Target Drude plasma energy of Li2AuSn (F-43m): scan over pressure

The question was at which pressure the Drude plasma energy of Li2AuSn (F-43m) would come to 6.821 eV, with a tolerance of 0.020 eV. Calculations with PBEsol in GPAW were used to answer it. The available settings were 0, 1.5, 3, 4.5 and 6 GPa, and no runs were made at other values.

The search began with a run at 0 GPa and a result of 6.739 eV. The first result, obtained at the end of the available range, was too low. Only one direction was left to search, and 3 GPa was tried next. It gave 6.904 eV.

Drawing a straight line through the last two results gave about 1.5 GPa for the target. The run at 1.5 GPa, the nearest possible setting, gave 6.824 eV. With this result inside the tolerance, the search was complete after three runs.

For reference, the runs described above are given below in the order in which they were performed.

```
pressure (GPa)	Drude plasma energy (eV)
0	6.739
3	6.904
1.5	6.824
```